**Selecting from crystals of space group Pm-3m that contain nitrogen by elastic constant C11**

Among 13 crystals of space group Pm-3m that contain nitrogen, one with an elastic constant C11 of 447.7 GPa (tolerance 20.0 GPa) is sought. Candidates are calculated one after the other with PBEsol in VASP 6.6.1. The table below gives the mean nearest-neighbour distance of the candidates, as obtained in earlier calculations.

| candidate | mean nearest-neighbour distance (Å) |
|---|---|
| La3InN | 2.7416 |
| Co4N | 1.9867 |
| Sc3GaN | 2.3498 |
| Cr3GaN | 2.0452 |
| CdNi3N | 2.0585 |
| La3GaN4 | 2.5534 |
| Ti4BN3 | 2.1304 |
| Sc3InN | 2.3930 |
| Mg3H3N | 2.0947 |
| Fe4N | 2.0031 |
| Hf3InN4 | 2.2754 |
| Ca3AsN | 2.5504 |
| Hf3VN4 | 2.2125 |

In earlier results for crystals of space group Pm-3m that contain nitrogen, crystals with a larger mean nearest-neighbour distance were mostly found to have a lower elastic constant C11. This is taken into account when selecting the next candidate.

Starting with CdNi3N, we obtain an elastic constant C11 of 344.7 GPa. This is too low, so a crystal with a smaller mean nearest-neighbour distance is next: Co4N, whose mean nearest-neighbour distance is 1.9867 Å. It gives 460.7 GPa. This crystal is the one sought, and the search ends with two runs in total.